At what biaxial strain in the (001) plane does Hf3PbO8 (Immm) arrive at a volume per atom of 12.767 Å³, give or take 0.040 Å³? The search below answers this with PBEsol calculations in the unnamed plane-wave code. Runs are available at -3, -2, -1 and 0 % and at no other settings.

The search begins at 0 %, where the result is 12.887 Å³.

So far the result is too high. Physics offers a guide here: stretching a crystal usually gives it more volume. Following that hint, the next run uses -1 % and yields 12.681 Å³.

The search closes without a match. The target of 12.767 Å³ lies between the results for -1 % and 0 %, two adjacent settings, but both miss by more than the tolerance allows. Of the pair, -1 % comes nearest with 12.681 Å³. Interpolating linearly between them puts the target at about -0.6 %.